We sought the strain along [11-20] under uniaxial stress at which the band gap of W2SeS3 (P3m1) reaches 1.14 eV, within 0.02 eV, using GLLB-SC calculations in GPAW 26.7.0. Prior to these calculations, all structures were relaxed with PBE+D3(BJ). Runs can be carried out only at 0, +1, +2 and +3 %, with no intermediate settings.

We began at +1 %, which yields 1.27 eV.

Being too high, this value called for a second run to establish the direction, and at +3 % we find 1.07 eV.

A straight line through the last two runs reaches the target at about +2.3 %. The nearest available setting is +2 %, which gives 1.18 eV.

The search ends without a setting inside the tolerance. The neighbouring settings +2 % and +3 % give results on either side of 1.14 eV, and of these, +2 % is the closer, with 1.18 eV. Linear interpolation between the two gives about +2.4 % for the target.